Finding the pressure that gives CrCuIN (R3m) a target Fermi velocity

Find the pressure for which the Fermi velocity of CrCuIN (R3m) is 2.373 ×10⁵ m/s, to within 0.009 ×10⁵ m/s. The Fermi velocity comes from rev-vdW-DF2 calculations in VASP 6.6.1. The available settings are 0, 1, 2 and 4 GPa. There are no runs at any other setting.

At 1 GPa, the result is 2.412 ×10⁵ m/s. Too high, and one run alone gives no direction. At 2 GPa the result is 2.375 ×10⁵ m/s. That meets the target of 2.373 ×10⁵ m/s within the tolerance, which ends the search.